### Finding the thickness of a film with (10-10) faces at which LiIO3 (P6_3) reaches a chosen band gap

In this exercise we ask at which thickness of a film with (10-10) faces the band gap of LiIO3 (P6_3) reaches 3.64 eV, within 0.05 eV. We answer the question with PBEsol calculations in Quantum ESPRESSO. For this task, the runs have been set up at 4.7, 9.4, 14 and 18.7 Å and at no other settings.

We begin with a run at 4.7 Å, which gives 4.22 eV.

Since the first run already sat at an end of the range and came out too high, the search can only move the other way. 14 Å gives 3.35 eV.

The target now lies between the results at 4.7 Å and 14 Å, so we try 9.4 Å, which lies between them. It gives 3.64 eV.

Since the value now falls within the tolerance, no further runs are needed, and the search finishes after three runs.